The task here is to find the pressure at which Si (P6_3/mmc) has a mean nearest-neighbour distance of 2.334 Å, allowing 0.003 Å either way. The calculations use EDIP in LAMMPS. The settings at which I am able to carry out runs are 0, 2, 4 and 8 GPa.

A run at 0 GPa comes first, and it yields 2.351 Å. My result is too high at this point. Since pressure usually brings the atoms closer together, the next setting should be 4 GPa. It gives 2.321 Å. Fitting a straight line through the two latest runs, I estimate 2.3 GPa. At 2 GPa, the closest setting available, the value is 2.336 Å. That is close enough to the target of 2.334 Å, and I stop after three runs.